I want to find which of the 14 crystals that contain selenium reaches a formation energy of -1.109 eV/atom, within 0.040 eV/atom. To answer this I calculate one candidate at a time with HSE06 in VASP 6.6.1. The mean atomic mass of each candidate is known in advance, as listed here.

```
candidate    structure  mean atomic mass (u)
Mg2ZnCdSe4       I-42m                    68
CdAgAuSiSe4        I-4                    95
AgBiSe2            R3m                   119
Zn6SeS5          P-62m                    53
InHgPSe            R3m                   106
Pb2SeS            R-3m                   131
In2CuSbSe2       I-4m2                    95
Zn3HgSe4         P-4m2                    89
Mg3ZnSe4         P-43m                    57
ZnSe               R3m                    72
NaMg2AlSe4       I-42m                    52
InAgSe2          I-42d                    95
Pb8TeSe3S4          Pm                   134
InCuSe2          I-42d                    84
```

I picked the candidate using earlier results for crystals that contain selenium, where the formation energy is mostly higher when the mean atomic mass is higher. The first candidate is NaMg2AlSe4, with a formation energy of -1.290 eV/atom. Below the target, so next comes ZnSe, whose mean atomic mass is higher at 72 u. It gives -0.868 eV/atom. The straight line through the last two results meets the target near a mean atomic mass of 61 u, so I ran Mg3ZnSe4, whose mean atomic mass of 57 u is the closest left. It gives -1.271 eV/atom. A linear estimate from the last two results points to a mean atomic mass near 63 u. The closest remaining crystal is Mg2ZnCdSe4, at 68 u, which gives -1.109 eV/atom. This crystal meets the criterion, so I stopped after four runs.